At which thickness of a film with (100) faces does the density of states near the Fermi level of ZrCoBC (P4/nmm) reach 0.50 states/eV per atom, within 0.01 states/eV per atom? Calculations with vdW-DF3-opt1 in Quantum ESPRESSO answer this. All calculations start from structures relaxed with r2SCAN. Results can be obtained at 5, 6.7, 8.4 and 10.1 Å only.

The first run, at 8.4 Å, gives 0.52 states/eV per atom. This is above the target. To learn which way to go, a second run is made at 10.1 Å. It gives 0.50 states/eV per atom. This meets the target of 0.50 states/eV per atom. The search took two runs.